**Search for a given minimum direct gap among crystals of space group Pm**

The question was which of 15 crystals of space group Pm had a minimum direct gap of 0.49 eV, within 0.04 eV. The minimum direct gap was calculated for one candidate at a time with rev-vdW-DF2 in VASP.

The following table lists the volume per atom of every candidate, as obtained in earlier calculations.

```
candidate    volume per atom (Å³)
Ge8Te2Se5S                  24.39
In2SeS                      28.47
W3MoSe3S5                   19.02
Ge5Sn3Se4S4                 23.64
MoTeSe                      23.00
W4Te5Se3                    23.59
Sn2Pb2Te3Se                 32.15
Al3B5N8                     10.66
Pb8Te2Se3S3                 29.92
PtSnSe2S2                   22.00
W2Mo2TeSe7                  21.24
W2SeS3                      18.68
CdSnO2                      17.97
WMo3Se4S4                   19.21
WMoSe3S                     19.91
```

The choice of candidates followed earlier results for crystals of space group Pm, in which a larger volume per atom mostly came with a smaller minimum direct gap.

First, W2SeS3 was taken, giving a minimum direct gap of 1.54 eV. Since the value exceeded the target, the next candidate was Pb8Te2Se3S3, with a larger volume per atom of 29.92 Å³. Its result was 0.42 eV. Taking a linear estimate through the two latest results, the target corresponded to a volume per atom of about 29.22 Å³. In2SeS came nearest with 28.47 Å³ and gave 0.46 eV. With this result the crystal sought was found, and no further candidates were calculated.